**Search among point defects in crystals that contain cadmium for a target substitution energy**

Among 13 point defects in crystals that contain cadmium, one with a substitution energy of 1.164 eV (tolerance 0.100 eV) is sought. Candidates are calculated one by one using r2SCAN in the unnamed code. Earlier calculations give the following values of change in volume per atom for the candidates.

\begin{tabular}{lrrr}
\hline
candidate & crystal structure & defect & change in volume (\%) \\
\hline
Zn2CdHgSe2S2 & Pm & Li-doped, cell of 32 atoms & -2.107 \\
Zn2CdTe3 & P3m1 & In-doped, cell of 24 atoms & 3.383 \\
MgCdSi2As4 & I-4 & Sn-doped, cell of 40 atoms & 1.415 \\
BeCd3S4 & P-43m & Te-doped, cell of 32 atoms & 2.357 \\
CdSiN2 & Pna2\_1 & P-doped, cell of 32 atoms & 4.274 \\
Th8Cd3Cu & P422 & Al-doped, cell of 24 atoms & -0.675 \\
Mg2ZnCdO4 & Pmm2 & Bi-doped, cell of 32 atoms & 5.711 \\
InCdAgSe3 & Cm & Na-doped, cell of 36 atoms & 0.220 \\
Y2CdS4 & spinel & In-doped, cell of 28 atoms & 0.264 \\
Cd5Te2SeS2 & R3m & Cl-doped, cell of 30 atoms & 2.196 \\
Zn5CdTe5S & P3m1 & Cu-doped, cell of 48 atoms & -1.670 \\
CdAg2SnSe2S2 & Fmm2 & As-doped, cell of 32 atoms & 0.424 \\
Cd4SeS3 & Pmm2 & Mn-doped, cell of 32 atoms & -0.969 \\
\hline
\end{tabular}

Among point defects in crystals that contain cadmium, a larger change in volume per atom has mostly gone with a higher substitution energy in earlier results, and the search uses this to choose the next candidate.

The search begins with Cu-doped Zn5CdTe5S, for which the result is 0.862 eV. The result is too low. Al-doped Th8Cd3Cu, with a larger change in volume per atom (-0.675 %), follows and gives -0.579 eV. Al-doped Th8Cd3Cu deviates from the expected trend: its value moved away from the target. Change in volume per atom alone does not determine the outcome. Continuing. Since the result is below target, Te-doped BeCd3S4 is chosen for its larger change in volume per atom of 2.357 %. It gives 1.053 eV. This is too low, so a crystal with a larger change in volume per atom is next: In-doped Zn2CdTe3, with 3.383 %. It gives 1.115 eV. The search ends here with this crystal. Total: four runs.